This search targets a longitudinal speed of sound of 3.099 km/s (within 0.200 km/s) among 14 crystals of three elements. I calculate candidates one by one with MACE-MPA-0 in MACE 0.3.16. I use the known mean atomic mass of the candidates, given below, to guide the search.

```
candidate,structure,mean atomic mass (u)
GaAuSe2,R3m,106
ScInN2,C2/m,47
Fe2SbSe,P-6m2,78
Na2Sn5Bi,I4/mmm,106
NbWSi4,Cmmm,65
LiNbO3,R3c,30
Sb3As5Te6,Pm,108
ZrHf3O8,P-1,63
MnTlF3,cubic perovskite,63
GaInO3,C2/m,47
Ta5WN6,C2/m,98
ErNbO4,Cmmm,54
HfGeO4,I4_1md,53
TaAl2Ir,I-4m2,107
```

Since earlier results for crystals of three elements mostly pair a higher mean atomic mass with a lower longitudinal speed of sound, I use the mean atomic mass to pick which candidate to try.

The first candidate is ErNbO4, for which I obtain 6.333 km/s. Since the value is too high, the next candidate should have a higher mean atomic mass. I take TaAl2Ir (107 u), which yields 4.991 km/s. The value lies above the target, so I select Sb3As5Te6, with a higher mean atomic mass of 108 u. I find 3.040 km/s. This crystal is the one sought, as its value is close enough to 3.099 km/s to meet the tolerance.